Target: a minimum direct gap of 2.2 eV, within 0.1 eV, from a pool of 11 crystals of three elements. Each run covers one candidate, using SCAN in VASP 6.6.1. Structural relaxation was done separately, with rev-vdW-DF2. Known values of mean atomic mass for all candidates:

```
candidate        mean atomic mass (u)
WMoTe4 (P-6m2)                    132
MgSnS2 (P4mm)                      52
AlBN2 (P-6m2)                      16
GePbO2 (Cmc2_1)                    78
Hf3Se2S4 (P3m1)                    91
SrSn3O4 (Cm)                       63
CrMoO6 (P2_1/m)                    30
GeSnO2 (P2_1/m)                    56
W2Se3S (P-6m2)                    106
CrWO6 (Amm2)                       41
Bi2Te2Se (R3m)                    150
```

Guiding the search is a trend seen earlier in crystals of three elements, whose members with a higher mean atomic mass mostly show a smaller minimum direct gap.

The first candidate is Hf3Se2S4, with a minimum direct gap of 1.6 eV.

The value lies below the target. Next is GeSnO2, whose mean atomic mass of 56 u is lower, and it gives 2.1 eV.

That matches the target of 2.2 eV, and the search among crystals stops here.